Calculations with LDA in SIESTA are used, one candidate at a time, to find which of 12 crystals of space group P-3m1 reaches a transverse speed of sound of 2.082 km/s, allowing 0.100 km/s.

Values of the volume per atom from earlier calculations are available for all candidates and are shown below.

| candidate | volume per atom (Å³) |
|---|---|
| CaMg2Bi2 | 28.6 |
| Sc2AlN3 | 10.0 |
| Ni2RuGe6 | 15.5 |
| BaNa2S2 | 25.6 |
| K2BaS2 | 30.4 |
| NbVN2 | 9.4 |
| Mg3Sb2 | 25.4 |
| Al6Ni2Ru | 15.1 |
| VWN2 | 9.1 |
| Ge3SeS2 | 20.0 |
| ZnCd2F6 | 11.6 |
| TiVN2 | 8.9 |

For crystals of space group P-3m1, earlier calculations indicate that where the volume per atom is larger, the transverse speed of sound is mostly lower. This trend steers the search.

Starting with BaNa2S2, the calculation gives 2.699 km/s. As the result is too high, the search moves to a larger volume per atom and takes CaMg2Bi2 (28.6 Å³), which comes out at 2.123 km/s. The value is close enough to the target of 2.082 km/s, so the search ends with this crystal.